A screen of crystals that contain phosphorus by Young's modulus

Out of 11 crystals that contain phosphorus, which one has a Young's modulus of 78.9 GPa (within 8.0 GPa)? To find out, we calculated the Young's modulus for the candidates one after the other, using PET-OMat-S in UPET.

Earlier calculations give us the volume per atom of each candidate, listed in the following table.

| candidate | structure | volume per atom (Å³) |
|---|---|---|
| Nb2AsP | Cm | 17.0 |
| In3AsP2 | C222_1 | 27.5 |
| Al5GaAs3P3 | Cm | 22.2 |
| Ta2NbPO10 | Cm | 11.9 |
| CaFeCoP2 | I-4m2 | 14.4 |
| W2PN3 | Cm | 11.2 |
| AlIn2AsP2 | I-4m2 | 25.3 |
| TaNb5P6 | Amm2 | 16.2 |
| Ga4InP5 | R3m | 22.0 |
| Al4Ga4P3N5 | I-42m | 14.2 |
| SnP | rock salt | 21.9 |

Among crystals that contain phosphorus, earlier results show that a lower Young's modulus is mostly found where the volume per atom is larger. This guided our choice.

We started with CaFeCoP2, which gives 137.5 GPa. The value is above the target, so we picked Nb2AsP, which has a larger volume per atom (17.0 Å³). Its result is 244.7 GPa. The result for Nb2AsP is further from the target than before, which the rule of thumb did not predict. The volume per atom is only part of the story, and the search goes on. With the result above the target, AlIn2AsP2 is chosen for its larger volume per atom of 25.3 Å³. It gives 84.0 GPa. That is close enough, so this is the one.